### Pressure as a handle on the lattice parameter a of Sr3SbAs (Pm-3m)

We look for the pressure that gives Sr3SbAs (Pm-3m) a lattice parameter a of 5.761 Å, within 0.006 Å, using PET-OMat-S calculations in UPET. Runs can only be set up at the following settings: 0, 0.5, 1, 1.5 and 2 GPa.

A first calculation at 0 GPa yields 5.850 Å.
So far the result is too high, and it is known that pressure usually shortens the lattice parameters. The search therefore continues with 1 GPa and obtains 5.787 Å.
Taking a straight line through the last two points, the target falls at about 1.41 GPa. Running at the nearest setting, 1.5 GPa, gives 5.759 Å.
That is close enough to 5.761 Å to lie within the tolerance, so the search stops after three runs.